Finding the strain along [110] under uniaxial stress that gives Ta (bcc) the right mean nearest-neighbour distance

The aim here is to find the strain along [110] under uniaxial stress at which the mean nearest-neighbour distance of Ta (bcc) reaches 2.852 Å, within 0.001 Å. Calculations with r2SCAN in GPAW provide the answer. Because runs can only be performed at 0, +0.8, +1.6 and +2.4 %, the question comes down to choosing among these settings.

Starting at 0 %, the calculation returns 2.867 Å. The search began at the edge of the range, where the result turned out too high. That narrowed the options to settings on one side only, and the following run, with +0.8 %, gives 2.859 Å. A linear estimate from the last two runs points to roughly +1.50 %, so the next run uses the nearest available setting, +1.6 %, and yields 2.852 Å. The result sits close enough to the target to count as a hit, and the search finishes after three runs.